# Finding the strain along [001] under uniaxial stress at which AlAs (zinc blende) reaches a chosen uniaxial stress

Here the aim is to adjust the strain along [001] under uniaxial stress until the uniaxial stress of AlAs (zinc blende) comes within 0.1 GPa of 0.3 GPa. Each run is a calculation with GFN1-xTB in tblite 0.8.0. The calculations can be carried out only at the following settings: -1, -0.5, +0.5 and +1 %.

We begin at -1 % and obtain -0.4 GPa. The value so far is too low. We know that more stretching needs more tensile stress, so the next setting to try is +0.5 %. It gives 0.2 GPa. The value agrees with the target of 0.3 GPa within the tolerance, which concludes the search after two runs.